Which of 8 crystals that contain hafnium has a formation energy of -0.9802 eV/atom, within 0.0500 eV/atom? This is answered by calculating the formation energy of one candidate at a time, with r2SCAN in the unnamed plane-wave code.

For each candidate, the volume per atom is already known from previous calculations. These values are listed below.

| candidate | volume per atom (Å³) |
|---|---|
| HfTaW2Si4 (Pm) | 15.1 |
| HfTi2TaN4 (Pmm2) | 10.3 |
| HfNb3N4 (I4/mmm) | 11.0 |
| HfTiN2 (P4/mmm) | 10.7 |
| HfZnN2 (P3m1) | 12.0 |
| HfPtGe2 (Pmn2_1) | 17.9 |
| Lu2MgHfO6 (R3) | 12.4 |
| Zr4Hf2Ni3Pt3Ge6 (P-4m2) | 18.1 |

The choice of candidates is guided by earlier results for crystals that contain hafnium. In these, a larger volume per atom has mostly come with a higher formation energy.

The search begins with HfNb3N4, which gives -1.3068 eV/atom.

Too low, so the next choice is HfZnN2, whose volume per atom is larger (12.0 Å³). The result is -1.1726 eV/atom.

To bring the result up, the search picks a crystal with a larger volume per atom: Lu2MgHfO6 (12.4 Å³). It gives -3.6201 eV/atom.

The result for Lu2MgHfO6 moved away from the target, against the rule of thumb. So the volume per atom is not all that counts, and the search continues. To bring the result up, the search picks a crystal with a larger volume per atom: Zr4Hf2Ni3Pt3Ge6 (18.1 Å³). It gives -0.9536 eV/atom.

It matches the target of -0.9802 eV/atom, so the search ends here.